Searching crystals that contain gallium for a wanted transverse speed of sound

The task is to find, among 11 crystals that contain gallium, a crystal with a transverse speed of sound of 3.211 km/s within 0.060 km/s. We calculate one candidate after another with MACE-MPA-0, using MACE 0.3.16. The table below lists the volume per atom for each candidate, taken from earlier calculations.

| candidate | structure | volume per atom (Å³) |
|---|---|---|
| Ga2Ge2O7 | C2/c | 12.534 |
| Sc2GaAsN4 | Pm | 13.583 |
| AlGa3In4N8 | P3m1 | 13.760 |
| Al2GaIn3Sb4As2 | Cm | 30.678 |
| YAl2GaN4 | Pm | 12.685 |
| AlGaBP3 | P3m1 | 17.744 |
| Al2Ga2SbAs3 | Pm | 24.846 |
| GaInP2 | P4/mmm | 19.122 |
| Hf6GaPb | Pm-3 | 21.325 |
| La2Ga8Co | P4/mmm | 20.167 |
| GaNiPdAs | Pmn2_1 | 15.293 |

To choose the next candidate, I rely on earlier results for crystals that contain gallium: those with a larger volume per atom mostly have a lower transverse speed of sound.

1. The search opens with Sc2GaAsN4, which gives 2.670 km/s.
2. Since the last value is too low, the next candidate is Ga2Ge2O7, with a smaller volume per atom of 12.534 Å³. We obtain 3.184 km/s.

The search stops here, after two runs, because this crystal meets the target closely enough.